We search 12 crystals of space group Cmmm for one with a mean nearest-neighbour distance of 1.8240 Å (to within 0.0300 Å), calculating candidates one by one with PBEsol in SIESTA.

We list the known mean atomic mass for each candidate here.

| candidate | mean atomic mass (u) |
|---|---|
| HfSi | 103.3 |
| VGaO4 | 30.8 |
| ZrSi | 59.7 |
| TaMo3 | 117.2 |
| TiSi | 38.0 |
| TaVO5 | 44.6 |
| CuAg2Rh | 95.5 |
| MgZn3O4 | 35.6 |
| YNiGe3 | 73.1 |
| Mn2Co2N | 48.3 |
| NbV2W3 | 124.4 |
| BiSbO4 | 65.8 |

Earlier results for crystals of space group Cmmm show that those with a higher mean atomic mass mostly have a larger mean nearest-neighbour distance, which guides our choice among them.

1. The first result, for NbV2W3, is 2.6349 Å.
2. The result is above the target. Next is Mn2Co2N, with a lower mean atomic mass of 48.3 u, giving 1.8834 Å.
3. Fitting a straight line to the last two results gives a mean atomic mass near 42.3 u. Running TaVO5, at 44.6 u, yields 1.8285 Å.

The search ends here, since this crystal is the one that matches 1.8240 Å.